The density of 10 crystals that contain antimony is calculated one candidate at a time, with PET-OMat-S in UPET 0.3.1, until one reaches 9.65 g/cm³ within 0.20 g/cm³. Each candidate is listed with its known mean atomic mass:

\begin{tabular}{lr}
\hline
candidate & mean atomic mass (u) \\
\hline
Al3In2Sb4P (R3m) & 83 \\
LaTi2SbO6 (R3) & 45 \\
GaNi4Sn2Sb (I4/mmm) & 83 \\
Lu2BiSb (R-3m) & 170 \\
Mn3Al2Co6Sb (P-3m1) & 58 \\
Al2SbAs2P (Cm) & 59 \\
Ga3InSb4 (R3m) & 101 \\
Na2SbH2Cl (Pm) & 34 \\
In5Ni3Sn3Sb (Amm2) & 102 \\
Nb2BiSbS4 (P-3m1) & 81 \\
\hline
\end{tabular}

For crystals that contain antimony, earlier results link a higher mean atomic mass to a higher density in most cases. The choice follows this rule.

In5Ni3Sn3Sb is calculated first and gives 7.38 g/cm³.

The value falls short of the target, so the next candidate has a higher mean atomic mass. Lu2BiSb, at 170 u, gives 9.63 g/cm³.

This meets the target within the tolerance, so the search ends here with this crystal.